The density of NbN (WC type) depends on the strain along [0001] under uniaxial stress. The setting at which it reaches 8.174 g/cm³, within 0.005 g/cm³, is located here by calculations with r2SCAN in the unnamed plane-wave code. Calculations can be performed only at the following settings: -1, -0.5, 0, +0.5 and +1 %.

Starting at +1 %, one obtains 8.119 g/cm³. At this stage the result is too low. It is known that stretching a crystal usually lowers its density, and the search therefore moves to +0.5 %, where the value is 8.146 g/cm³. Drawing a straight line through the two most recent results, one expects the target at roughly −0.02 %. At 0 %, the nearest setting to this, the value is 8.173 g/cm³. The result is thus close enough to the target, and the search is complete after three runs.